We sought the biaxial strain in the (0001) plane at which the effective hole mass of TiSiC2 (P6_3mc) reaches 0.52 mₑ, within 0.01 mₑ. The effective hole mass was calculated with PBE in SIESTA. Only -3, -2, -1 and 0 % are available as settings for the runs.

The first run, at 0 %, gives 0.62 mₑ.

An extreme setting was tried first. It gave a value that was too high, which left settings on one side only. The second run, with -1 %, gave 0.52 mₑ.

The result is close enough to 0.52 mₑ, so no further runs were needed.